### Target electron affinity within films with (110) faces

The search covers 13 films with (110) faces. Its aim is an electron affinity of 4.04 eV, within 0.09 eV. Each step is one calculation with HSE06@PBE in GPAW 26.7.0. These calculations start from structures relaxed with PBE. Each candidate has a band gap from earlier calculations. These values are collected in the table.

```
candidate,crystal structure,film,band gap (eV)
Li2O(110),antifluorite,11.5 Å,4.85
CsTlICl(110),P4mm,10.5 Å,3.59
SnC(110),zinc blende,"3.6 Å, H-capped",3.77
Ga2SbAs(110),–,"9 Å, As at the surface",0.99
Si4SeO7(110),–,"12 Å, Se at the surface",3.83
Ge2N2O(110),Imm2,8.8 Å,2.90
ZnBeSe2(110),I-42d,7.8 Å,3.59
Ga5Bi2Sb3(110),–,"11 Å, Bi at the surface",0.80
SiO2(110),rutile,9.0 Å,5.49
CdSe(110),zinc blende,4.4 Å,2.66
CdTe(110),–,"12 Å, Te at the surface",1.87
Pb2TeS(110),P4/mmm,12.6 Å,0.97
AlN(110),zinc blende,7.8 Å,3.53
```

The choice of candidate follows a rule for films with (110) faces. In earlier results, a larger band gap mostly came with a smaller electron affinity.

The first candidate is ZnBeSe2(110). Its electron affinity comes out as 2.93 eV.

The target is higher. Hence CdTe(110) is tried, whose band gap is smaller at 1.87 eV. Its value is 3.83 eV.

The last two results, joined by a straight line, suggest a band gap of about 1.47 eV. Among those left, Ga2SbAs(110) (0.99 eV) is closest, and it gives 4.02 eV.

This is the crystal sought. The search stops after three runs.